Which of 12 crystals that contain titanium has a mean nearest-neighbour distance of 1.7988 Å, within 0.0300 Å? To answer this, the mean nearest-neighbour distance of one candidate after another is calculated with r2SCAN+D3(BJ) in the unnamed code. The mean atomic mass is already known for each candidate and is listed in the following table.

| candidate | mean atomic mass (u) |
|---|---|
| ZrTiSe2S4 (Pm) | 53.2 |
| TiReW2S8 (Pmm2) | 71.5 |
| MgTiO3 (R3c) | 24.0 |
| TiO2 (P6_222) | 26.6 |
| BaSrTi2O6 (P4mm) | 41.7 |
| Ba2TiSiO6 (Fm-3m) | 44.7 |
| Hf2TiTaN2 (Amm2) | 102.3 |
| Hf4TiTa3Si8 (Pmm2) | 95.6 |
| Ca2ZrTiO6 (I4/m) | 31.5 |
| CdTiO3 (R3c) | 41.7 |
| Zr3TiSe8 (Pmm2) | 79.4 |
| TiO2 (P3_221) | 26.6 |

The search is guided by a trend seen in earlier results for crystals that contain titanium, where a higher mean atomic mass mostly comes with a larger mean nearest-neighbour distance.

For CdTiO3, the first candidate, the result is 1.9380 Å. Since the last result is too high, TiO2 (P3_221) is chosen next for its lower mean atomic mass of 26.6 u. The calculation gives 1.8057 Å. That value is close enough to the target of 1.7988 Å, so this crystal is the one sought.